At which pressure does the lattice parameter a of WPF (P-6m2) reach 2.773 Å, within 0.001 Å? We answer this with LDA calculations in SIESTA. We can only run the calculations at 0, 1, 2 and 3 GPa.

Run one is at 0 GPa. It gives 2.790 Å. Our value is too high, and pressure usually shortens the lattice parameters. The search therefore moves to 2 GPa, where we get 2.778 Å. From the last two runs, a linear estimate points to 2.8 GPa. Rounding to the nearest available setting, we run at 3 GPa and obtain 2.773 Å. That is within the tolerance, and the search ends after three runs.